**Search for a given band gap among crystals that contain phosphorus**

The question was which of 11 crystals that contain phosphorus had a band gap of 1.21 eV, within 0.20 eV. The band gap was calculated for one candidate at a time with r2SCANh in the unnamed code. The geometries used here came from an earlier relaxation with PBE. The mean atomic mass was already known for each candidate and is listed below.

```json
[
  {"candidate": "AlIn3Sb2P2", "structure": "Amm2", "mean atomic mass (u)": 85},
  {"candidate": "Al2Ga4As3P3", "structure": "Cm", "mean atomic mass (u)": 54},
  {"candidate": "Al2AsP", "structure": "P3m1", "mean atomic mass (u)": 40},
  {"candidate": "GaPO4", "structure": "P3_121", "mean atomic mass (u)": 27},
  {"candidate": "Li2TaPO6", "structure": "R-3", "mean atomic mass (u)": 32},
  {"candidate": "AlGaAsP", "structure": "Cm", "mean atomic mass (u)": 51},
  {"candidate": "GaAlP2", "structure": "Cm", "mean atomic mass (u)": 40},
  {"candidate": "Ti2AlPt2P", "structure": "R3m", "mean atomic mass (u)": 91},
  {"candidate": "Ti2AlNi2P", "structure": "R3m", "mean atomic mass (u)": 45},
  {"candidate": "Al5GaAs3P3", "structure": "P31m", "mean atomic mass (u)": 44},
  {"candidate": "Ga2AsP", "structure": "P3m1", "mean atomic mass (u)": 61}
]
```

The search was guided by a trend seen earlier for crystals that contain phosphorus: where the mean atomic mass was higher, the band gap was mostly smaller.

The search began with GaAlP2, which gave 2.46 eV.

Since the value exceeded the target, the next candidate was Al2Ga4As3P3, with a higher mean atomic mass of 54 u. Its result was 2.02 eV.

From the last two results, a straight line gave a mean atomic mass of about 80 u for the target. AlIn3Sb2P2, at 85 u, was the nearest remaining crystal and gave 0.67 eV.

Since the value fell short of the target, the next candidate was Ga2AsP, with a lower mean atomic mass of 61 u. Its result was 1.62 eV.

The search stopped at this point. Its guiding rule, applied to the results obtained so far, pointed to a mean atomic mass between 61 u and 85 u. No untried candidate had a mean atomic mass in that interval. The nearest value found was 1.62 eV, for Ga2AsP.